Finding the strain along [0001] under uniaxial stress that gives AlBSbP (P3m1) the wanted band gap

At which strain along [0001] under uniaxial stress does the band gap of AlBSbP (P3m1) come to 0.346 eV, within 0.006 eV? Calculations with PBEsol+SOC in VASP 6.6.1 answer this. Keep in mind that calculations are possible at 0, +0.8, +1.6 and +2.4 % only.

The search begins at +0.8 %, which gives 0.435 eV.

This is too high, and a single run does not show which way to go, so a second run is made at 0 %. It gives 0.475 eV.

Drawing a straight line through the last two results gives an estimate of about +2.58 %. We run at +2.4 %, the nearest available setting, and get 0.349 eV.

Since this is within the tolerance, no further runs are needed. In total the search took three runs.